### Locating a desired Young's modulus among crystals that contain gallium

To find a crystal with a Young's modulus of 215.2 GPa (tolerance 6.0 GPa) among 10 crystals that contain gallium, we calculated candidates individually with PET-OMat-S in UPET. Earlier calculations provide the formation energy for every candidate, as given below.

\begin{tabular}{lr}
\hline
candidate & formation energy (eV/atom) \\
\hline
Al5Ga2InAs2P6 (P1) & -0.4842 \\
AlGa4InN6 (Cm) & -0.5444 \\
GaIn2P3 (Cmc2\_1) & -0.2877 \\
AlGaNi4Re2 (C2/m) & -0.0241 \\
Al5GaAs5P (Pm) & -0.4765 \\
AlGa2SbAs2 (Imm2) & -0.2690 \\
Al3GaCo4 (Im-3m) & -0.5237 \\
Al2Ga2SbAsP2 (P-4) & -0.3706 \\
AlGa2B2P5 (R3m) & -0.2224 \\
GaCu6Bi (P-6m2) & 0.0992 \\
\hline
\end{tabular}

In earlier results for crystals that contain gallium, those with a higher formation energy were mostly found to have a lower Young's modulus, and the candidates were selected accordingly.

Starting with AlGa2SbAs2, we obtain a Young's modulus of 83.5 GPa. With the value below the target, we turned to AlGa4InN6, whose formation energy is lower at -0.5444 eV/atom, giving 240.2 GPa. Following the linear estimate of about -0.5005 eV/atom for the formation energy, the next candidate was Al5Ga2InAs2P6 (-0.4842 eV/atom), which yields 104.9 GPa. Assuming a linear relation between the last two points, the target corresponds to a formation energy of roughly -0.5333 eV/atom. Among the candidates left, Al3GaCo4 is closest at -0.5237 eV/atom, and it yields 231.7 GPa. With the results in hand and the search rule applied, the wanted crystal is expected to have a formation energy between -0.5237 eV/atom and -0.4842 eV/atom. Among the candidates not yet tried, none lies in that range, and the search therefore ends here. The closest value was found for Al3GaCo4, namely 231.7 GPa.